I looked for the pressure at which the lattice parameter a of YCd4SbO4 (P4/mmm) reaches 4.6013 Å, within 0.0040 Å, by calculating it with PBEsol in SIESTA. Only 0, 2.5, 5 and 7.5 GPa can be used as settings.

I started at 2.5 GPa, which gives 4.6289 Å.
The value so far is too high. Since pressure usually shortens the lattice parameters, I moved to 7.5 GPa, which gave 4.5811 Å.
A straight line through the last two runs reaches the target at about 5.4 GPa. The nearest available setting is 5 GPa, which gives 4.6025 Å.
That is close enough to the target of 4.6013 Å, and no further runs were needed.